This search looks for the biaxial strain in the (001) plane that brings the minimum direct gap of Si2GeN4 (Imma) to 1.81 eV, within 0.01 eV, using PBE+D3 in SIESTA. Relaxation was done separately, with PBE, ahead of these calculations. Calculations are available at -2.4, -1.6, -0.8 and 0 % and at no other settings.

The first run, at 0 %, gives 1.73 eV. -0.8 % comes next, because the first run, made at an extreme setting, gave too low a value and left settings on one side only. Result: 1.76 eV. By a straight line through the last two points, the target lies at about -2.13 %. The run at -2.4 %, the closest setting available, gives 1.81 eV. This is within the tolerance, so the search ends.

All runs above, in order of execution:

```
strain (%)  minimum direct gap (eV)
0                              1.73
-0.8                           1.76
-2.4                           1.81
```